This search looks for the biaxial strain in the (001) plane that brings the band gap of Ga3AlN4 (Pm) to 2.295 eV, with a tolerance of 0.010 eV, using PBE calculations run in VASP. Only the settings -2.25, -1.5, -0.75 and 0 % were available for the runs.

At −1.5 %, the starting point, the result is 2.322 eV. This is too high, and a single run does not show which way to go. A second run at −0.75 % gives 2.273 eV. The target of 2.295 eV lies between the results for −1.5 % and −0.75 %. These are neighbouring settings, and neither is within the tolerance, so the search stops without a match. Of the two, −0.75 % is closer, at 2.273 eV. Drawing a straight line between the results, the target would be reached at about −1.09 %.